# Searching crystals that contain indium for a given band gap

This section looks for one among 17 crystals that contain indium with a band gap of 0.36 eV, within 0.07 eV. Candidates are calculated one at a time with LDA in Quantum ESPRESSO. The structures used here come from an earlier relaxation with PBE. The table below lists the mean atomic mass of each candidate. These values are already known.

```
candidate            mean atomic mass (u)
GaInN2 (I-42d)                       53.1
Al4Ga2InAs6P (Cm)                    60.2
AlInAsP (Pmm2)                       61.9
CrInO3 (Pna2_1)                      43.0
In4AsP3 (P-43m)                      78.4
Rb6AlInO6 (Cm)                       53.6
AlGaIn2Sb4 (R3m)                    101.7
BaNaGaIn2P4 (P-42m)                  64.8
MgHfIn6O12 (C2)                      54.2
InNO4 (P3_221)                       32.1
In3CuSn (Cm)                        105.3
In4P3N (P-43m)                       70.8
Mg3In2SiO8 (Cm)                      32.8
InAlSb2 (R3m)                        96.3
In2O3 (R-3c)                         55.5
InSb (Pmmn)                         118.3
Sc4InN5 (I4/m)                       36.5
```

The choice is guided by earlier results. For crystals that contain indium, those with a higher mean atomic mass mostly show a smaller band gap. First, AlGaIn2Sb4 is calculated. The result is 0.00 eV. This lies below the target. A crystal with a lower mean atomic mass is tried next: InAlSb2, at 96.3 u. The result is 0.00 eV. Since this is too low, In4AsP3 is chosen next. Its mean atomic mass, 78.4 u, is lower. It gives 0.00 eV. This is too low. So the next candidate should have a lower mean atomic mass. It is BaNaGaIn2P4, with a mean atomic mass of 64.8 u. It gives 0.00 eV. The value is too low. So the search moves to a lower mean atomic mass. The next candidate is GaInN2 (53.1 u), which gives 0.34 eV. The value is close enough to 0.36 eV. This crystal is therefore the answer.